I want the biaxial strain in the (001) plane that brings the mean nearest-neighbour distance of KAuO2 (Cmcm) to 2.173 Å, within 0.001 Å, and I find it through PBEsol calculations in Quantum ESPRESSO 7.5. Only the following settings can be used for a run: 0, +0.75, +1.5 and +2.25 %.

The run at 0 % comes first and gives 2.168 Å. At this point the result was too low. It is known that stretching a crystal usually moves its atoms apart, so the next run used +1.5 % and gave 2.179 Å. A linear estimate from the last two runs puts the target near +0.68 %, so I run at +0.75 %, the closest setting available. It gives 2.173 Å. With that, the target is met and no further runs are needed.